Question: at which pressure does KYS2 (R-3m) reach a volume per atom of 25.243 Å³, to within 0.070 Å³? The answer comes from CHGNet 0.3.0+D3(BJ) calculations run in the chgnet package. Runs exist for 0, 1, 2 and 3 GPa and for no other settings.

Starting at 3 GPa, we get 23.761 Å³. So far the result is too low. We know that pressure lowers the volume per atom, so the search moves to 1 GPa. That run gives 24.710 Å³. The last two points, joined by a straight line, hit the target at about -0.1 GPa. At 0 GPa, the nearest setting on offer, the result is 25.239 Å³. That is within the tolerance, so the search stops here.